Screening crystals that contain aluminium for a target elastic constant C11

Which of 16 crystals that contain aluminium has an elastic constant C11 of 219 GPa, within 10 GPa? The elastic constant C11 is calculated for one candidate at a time, with PBE in VASP 6.6.1. The table below shows the formation energy for each candidate. The values come from earlier calculations.

\begin{tabular}{lrr}
\hline
candidate & structure & formation energy (eV/atom) \\
\hline
TiAlIr & P3m1 & -0.43 \\
YScAl2O6 & P-3m1 & -3.24 \\
Al3NiCu & P3m1 & -0.43 \\
Al5As2PN2 & R3m & -0.49 \\
HfAl2SnO6 & P4/mmm & -2.45 \\
AlInP2 & R3m & -0.40 \\
ScAl5N6 & R3 & -1.41 \\
AlSb & wurtzite & -0.16 \\
Al3NiPt & P3m1 & -0.80 \\
Al3Mo & I4/mmm & -0.26 \\
AlGa5As2P4 & P3m1 & -0.26 \\
TaMnAlCo & F-43m & -0.40 \\
Ca2TaAlO6 & P4/mmm & -3.00 \\
Al2GaInN4 & P-4m2 & -0.74 \\
Al3NiRu & I4mm & -0.61 \\
ScAl2GaO6 & P-3m1 & -2.82 \\
\hline
\end{tabular}

We choose candidates using a trend in earlier results for crystals that contain aluminium. In these, the elastic constant C11 is mostly lower when the formation energy is higher.

For Al5As2PN2, the first candidate, the calculated elastic constant C11 is 114 GPa. Since the value is too low, we move to a lower formation energy. The candidate is ScAl5N6 (-1.41 eV/atom), which gives 328 GPa. By a linear estimate, the target needs a formation energy of about -0.94 eV/atom. Among the remaining crystals, Al3NiPt is closest at -0.80 eV/atom. Its result is 228 GPa. The result is close enough to the target of 219 GPa. This crystal is the answer, found after three runs.